Using PBEsol in VASP, we look for the share of Ga replaced by Si at which the lattice parameter a of GaN (wurtzite) comes to 3.1789 Å, with a tolerance of 0.0008 Å. Our runs are limited to the settings 0, 5.56, 12.5 and 25 %.

The first run, at 25 %, gives 3.1652 Å. I start at one end of the range, and the result falls short. This leaves settings on one side only. With 5.56 %, the value becomes 3.1787 Å. This lies within the tolerance of the target, so the search ends after two runs.